# Strain along [1-100] under uniaxial stress required for a target band gap in GaIn3Te2Se2 (P3m1)

This section determines the strain along [1-100] under uniaxial stress for which GaIn3Te2Se2 (P3m1) has a band gap of 0.249 eV, with a tolerance of 0.010 eV. The calculations were done with GPAW with local orbitals at the PBE+D3(BJ) level. Calculations are available only at the following settings: -4.5, -3, -1.5 and 0 %.

Run 1 at 0 % gives 0.154 eV. The first run used a setting at one end of the range, and its result was too low. Only settings on one side of it remain, so -1.5 % is run next. It gives 0.251 eV.

This is within the tolerance, and the search ends. By interpolation between the calculated points, exactly 0.249 eV corresponds to roughly -1.47 %.